The aim here is to find the pressure at which InSi (I-4m2) attains a Fermi velocity of 10.498 ×10⁵ m/s, to within 0.009 ×10⁵ m/s. The answer comes from calculations with PBEsol, run in GPAW. Within this study, a crystal can be computed at 0, 0.5, 1, 1.5 and 2 GPa only.

An initial run is made at 0 GPa, and it gives 10.445 ×10⁵ m/s.

The search began at the very edge of the available settings, and that first result fell short. The next step was therefore 1 GPa, and it produced 10.541 ×10⁵ m/s.

A straight line through the previous two results meets the target at approximately 0.55 GPa. Running at the nearest available setting, 0.5 GPa, gives 10.493 ×10⁵ m/s.

The result falls within the tolerance, which concludes the search.

Taken together, the runs described above are set out in the table that follows, in chronological order.

\begin{tabular}{lr}
\hline
pressure (GPa) & mean Fermi velocity (×10⁵ m/s) \\
\hline
0 & 10.445 \\
1 & 10.541 \\
0.5 & 10.493 \\
\hline
\end{tabular}